Calculations with r2SCAN in VASP are made one candidate at a time to find which of 9 crystals of four elements has a band gap of 0.6 eV, within 0.1 eV.

Previously calculated values of formation energy are as follows.

```
candidate	structure	formation energy (eV/atom)
Cs2SiI5Br	I4mm	-1.1745
MgSc2HfO6	P-3m1	-3.4802
KLi2BN2	I4/mmm	-0.9066
Al4GaAsP4	R3m	-0.6724
KInTeS	Pmm2	-0.8725
Rb2B2SeS5	P2_1	-0.8354
ZnInSbTe	R3m	-0.3635
Ba2HfTiO6	Pmm2	-3.5979
Zr2Ta4WC7	Cm	-0.7247
```

The choice of candidates follows a trend seen in earlier results for crystals of four elements, where a higher formation energy mostly goes with a smaller band gap.

The calculation for KInTeS, chosen first, gives a band gap of 0.2 eV. This is below the target, so the next candidate has a lower formation energy: Cs2SiI5Br, with a formation energy of -1.1745 eV/atom. It gives 0.6 eV. The search ends here, since this crystal meets the target within the tolerance.